Among 9 crystals of space group Imm2, we look for one with a mean nearest-neighbour distance of 1.8948 Å, within 0.0300 Å. The mean nearest-neighbour distance is calculated with PBEsol using the unnamed plane-wave code, for one candidate after another. We start from the mean atomic mass, which is known for all candidates. It is listed here:

```
candidate,mean atomic mass (u)
Al2In3Sb5,101
NbWC2,75
CsRbO2,63
NaLi2Lu3Rh3Sb3,103
SiGeSn2O8,39
ReMoTe2S2,100
Li3Co4Ni2Ge3,49
BaHf2PbO6,80
HfNb3N4,64
```

Earlier results for crystals of space group Imm2 show that those with a higher mean atomic mass mostly have a larger mean nearest-neighbour distance, and this guides the choice of candidates. We begin with Al2In3Sb5. Its mean nearest-neighbour distance comes out as 2.7125 Å. This is too high, so a crystal with a lower mean atomic mass comes next: SiGeSn2O8, with 39 u. It gives 1.8607 Å. A straight line through the last two results puts the target at a mean atomic mass of about 41 u. Of the remaining candidates, Li3Co4Ni2Ge3 comes nearest, with 49 u, and gives 2.3842 Å. After three runs, it is worth taking stock. The rule behind the search, together with the values computed so far, places the wanted mean atomic mass between 39 u and 49 u. None of the candidates left to try has a value in that interval, so the search stops at this point. Of the crystals computed, SiGeSn2O8 came closest, at 1.8607 Å.